The aim is to find the pressure at which the volume per atom of NiHg4 (Im-3m) reaches 21.24 Å³, to within 0.08 Å³. This is answered with PBEsol calculations in Quantum ESPRESSO. The available runs are restricted to 0, 1.5, 3, 4.5 and 6 GPa.

Run one is made at 1.5 GPa and gives 21.41 Å³. The value so far is too high. Since pressure lowers the volume per atom, the next setting lies on the side this indicates, and 4.5 GPa gives 20.71 Å³.

The target therefore lies between the results at 1.5 GPa and 4.5 GPa, so the next run is at 3 GPa, between the two. It gives 21.03 Å³. The target of 21.24 Å³ falls between the results for 1.5 GPa and 3 GPa, two neighbouring settings, and outside the tolerance of both. The search therefore closes with no setting found. The nearest result is 21.41 Å³, from 1.5 GPa, and a straight-line estimate places the target at about 2.2 GPa.